**Search over biaxial strain in the (010) plane for the density of Si3GeSn4 (Pmm2)**

At which biaxial strain in the (010) plane does Si3GeSn4 (Pmm2) reach a density of 4.46 g/cm³, within 0.02 g/cm³? Runs with PET-OMat-S in UPET answer this. We can compute at -2.4, -1.2, 0, +1.2 and +2.4 %, and at no setting in between.

Starting at 0 %: 4.63 g/cm³. Current result: too high. Because stretching a crystal usually lowers its density, +2.4 % is the setting to try next. The run gives 4.47 g/cm³. This result is close enough to 4.46 g/cm³, and the search ends.